At what biaxial strain in the (0001) plane would the minimum direct gap of ZrHf2SeS5 (P3m1) reach 2.25 eV, within 0.01 eV? Calculations with HSE06@PBE in GPAW were used to find out. Before these calculations, the crystal structures had been relaxed with r2SCAN+D3(BJ). Only a fixed set of settings was available for the simulations: -1.5, -0.75, 0, +0.75 and +1.5 %.

Starting at 0 %, the calculation returned 2.18 eV. The first value was too low. Without knowing which way to move, we ran a second calculation at +1.5 %, which gave 2.25 eV. The value was within the tolerance of the target, which ended the search after two runs.